Exercise: setting the density of Ni2Pt (P2/m) by changing the biaxial strain in the (001) plane

The goal is to find the biaxial strain in the (001) plane that brings the density of Ni2Pt (P2/m) to 13.50 g/cm³, with a tolerance of 0.01 g/cm³. Each run is a PET-OMat-S calculation in UPET 0.3.1. The settings you can choose from are 0, +0.5, +1 and +1.5 %, and nothing in between can be run.

The calculation at 0 % comes out at 13.76 g/cm³. So far the value is too high. Since stretching a crystal usually lowers its density, the next run uses +1 %, which gives 13.58 g/cm³. A straight line through the last two runs reaches the target at about +1.44 %. The nearest available setting is +1.5 %, which gives 13.50 g/cm³. That is close enough to the target of 13.50 g/cm³, and we stop after three runs.